Of 10 crystals of space group P-4m2 that contain sulfur, we looked for one with a density of 7.68 g/cm³ to within 0.20 g/cm³, calculating the density with PBEsol in SIESTA 5.4.2 for one candidate at a time.

Each candidate's mean atomic mass, known beforehand, is listed here.

```
candidate  mean atomic mass (u)
TiSnS4                    49.14
Cd4TeSeS2                 90.04
Pb2SeS                   131.36
Hg4TeSeS2                134.13
Bi2SCl2O                  89.49
HfSnS4                    70.91
Zn4TeSeS2                 66.53
ZnCuS2                    48.26
Al2CS                     24.51
Mg2SeS                    39.91
```

In earlier results for crystals of space group P-4m2 that contain sulfur, the density was mostly higher when the mean atomic mass was higher. The candidates were chosen with this in mind.

For the first candidate, Bi2SCl2O, the density came out as 6.87 g/cm³. The result was below the target, so Cd4TeSeS2 came next, at a higher mean atomic mass of 90.04 u. It gave 5.34 g/cm³. The result for Cd4TeSeS2 moved away from the target, against the rule of thumb, so the mean atomic mass was not all that counted. The search went on. Since the result was too low, we chose Hg4TeSeS2, with a higher mean atomic mass of 134.13 u. It gave 7.76 g/cm³. This was the crystal the search had been looking for, found after three runs.